Finding the biaxial strain in the (001) plane that gives WMo6 (Fmmm) the volume per atom I want

Which biaxial strain in the (001) plane brings the volume per atom of WMo6 (Fmmm) to 16.098 Å³, within 0.020 Å³, can be answered with PET-OMat-S calculations in UPET, and that is what was done here. Only 0, +0.75, +1.5 and +2.25 % are available as settings for the runs.

A first calculation at 0 % comes out at 15.846 Å³. Because stretching a crystal usually gives it more volume, a result that is too low points toward +0.75 %. Running that setting gives 15.979 Å³. Following a linear estimate based on the last two runs, the target lies near +1.42 %. The nearest available choice, +1.5 %, gives 16.111 Å³. This is close enough to the target of 16.098 Å³, and the search ends after three runs.

Putting the runs together in the order they were made gives the following table.

| strain (%) | volume per atom (Å³) |
|---|---|
| 0 | 15.846 |
| 0.75 | 15.979 |
| 1.5 | 16.111 |